Which of the 12 crystals of three elements has a c-axis phonon-limited hole mobility at 300 K of 51.20 cm²/(V s), within 7.00 cm²/(V s), is found by calculating candidates in turn with r2SCAN in VASP. Mobilities combine HSE06 bands (VASP) with GGA electron–phonon couplings (Quantum ESPRESSO).

For each candidate, the band gap is already available from previous calculations:

| candidate | band gap (eV) |
|---|---|
| Sr2CaTe3 (P-3m1) | 2.1 |
| Ca2TeSe (R-3m) | 2.0 |
| Mg2TeSe (R-3m) | 1.0 |
| Sr2TeSe (R-3m) | 2.2 |
| Sc3GaN4 (R-3m) | 0.9 |
| AlInAs2 (I-42d) | 1.3 |
| Al2CO (I-42d) | 2.3 |
| SrZn2P2 (P-3m1) | 1.1 |
| SrMg2As2 (P-3m1) | 1.7 |
| YAgSe2 (P3m1) | 2.1 |
| AlB2N3 (P3m1) | 3.7 |
| InAuS2 (R-3m) | 1.3 |

Within crystals of three elements, earlier results show that candidates with a larger band gap mostly have a lower c-axis phonon-limited hole mobility at 300 K. The next candidate is chosen accordingly.

For AlInAs2, the first candidate, the calculated c-axis phonon-limited hole mobility at 300 K is 188.31 cm²/(V s). Too high, so a larger band gap is chosen: Sr2CaTe3, at 2.1 eV. Result: 55.94 cm²/(V s). The tolerance is met, and the search ends with this crystal.